Finding the biaxial strain in the (0001) plane that gives Ga2Ge3Te6 (R3m) a chosen volume per atom

At which biaxial strain in the (0001) plane does the volume per atom of Ga2Ge3Te6 (R3m) come to 27.83 Å³, within 0.05 Å³? We answer this with vdW-DF-cx calculations in SIESTA. Only the following settings can be computed: -2, -1, 0, +1 and +2 %.

First run: at +2 %, the value is 28.07 Å³. The value so far is too high. We know that stretching a crystal usually gives it more volume. The next setting is therefore 0 %. It gives 27.60 Å³. A linear estimate puts the target at about +1.0 %. The closest setting we can use is +1 %. This yields 27.80 Å³. That lies within the tolerance. The search took three runs.

Each run described above appears once in the next table. The rows follow the order of the calculations.

| strain (%) | volume per atom (Å³) |
|---|---|
| 2 | 28.07 |
| 0 | 27.60 |
| 1 | 27.80 |